Out of 15 films with (010) faces, we want the one with an electron affinity of 3.4 eV, within 0.1 eV. Calculations use HSE06@PBE in GPAW and treat one candidate at a time. The structures used here were not relaxed with the same method: they had been relaxed with LDA beforehand.

From earlier calculations we have the following values of band gap for the candidates.

| candidate | crystal structure | film | band gap (eV) |
|---|---|---|---|
| NbAlO4(010) | Cmmm | 6.5 Å | 4.93 |
| Si2N2O(010) | Cmc2_1 | 11.0 Å | 4.65 |
| SiGeSnN4(010) | P2_1/m | 7.8 Å | 1.26 |
| SiO2(010) | Cc | 12.8 Å | 3.75 |
| GaIn2AsP2(010) | Imm2 | 6.1 Å | 0.94 |
| Zn3SeS2(010) | Cc | 17.2 Å | 3.38 |
| Ge5Te4S(010) | Cm | 6.1 Å | 0.75 |
| LiSbSe2(010) | Cm | 11.2 Å | 0.45 |
| La2S3(010) | Pnma | 6.1 Å | 2.99 |
| GaAl3As4(010) | Cm | 4.0 Å | 2.69 |
| Ga2InAs3(010) | Imm2 | 18.3 Å | 1.23 |
| LaYO3(010) | P2_1/m | 7.5 Å | 4.27 |
| PdPtSe2S2(010) | P2_1/c | 5.6 Å | 0.60 |
| AlGa4As5(010) | Cm | 6.0 Å | 0.81 |
| GeSnS2(010) | Cm | 3.9 Å | 1.70 |

Among films with (010) faces, a larger band gap has so far mostly gone with a smaller electron affinity. This guides the choice of the next candidate. Our first candidate, LaYO3(010), gives 1.1 eV. As the value falls short of the target, the next candidate is chosen with a smaller band gap. This is Ge5Te4S(010) (0.75 eV), which yields 4.1 eV. From the last two results, a linear estimate gives a band gap of about 1.57 eV. Among the crystals not yet calculated, GeSnS2(010) is closest with 1.70 eV. Its result is 3.6 eV. That is too high, so the next candidate has a larger band gap: La2S3(010), with 2.99 eV. It gives 2.5 eV. With the value too low, the next choice is GaAl3As4(010), which has a smaller band gap of 2.69 eV and gives 3.4 eV. We have found the crystal we were looking for, after five runs.